This search determines the pressure that brings the volume per atom of LiF (rock salt) to 7.498 Å³, within 0.030 Å³. Calculations use PBEsol and are performed in VASP. Runs are available only at the following settings: 0, 1.5, 3, 4.5 and 6 GPa.

First run: setting 0 GPa, result 8.018 Å³.

The current result is too high. It is known that pressure lowers the volume per atom. Accordingly, 1.5 GPa is chosen next. Result: 7.864 Å³.

Assuming a linear dependence between the last two runs gives 5.1 GPa. The closest setting available, 4.5 GPa, yields 7.597 Å³.

A straight line through the two most recent results crosses the target at approximately 5.6 GPa. Calculated at 6 GPa: 7.480 Å³.

This is within the tolerance, and the search ends.

Each run described above appears below, ordered by time of execution.

| pressure (GPa) | volume per atom (Å³) |
|---|---|
| 0 | 8.018 |
| 1.5 | 7.864 |
| 4.5 | 7.597 |
| 6 | 7.480 |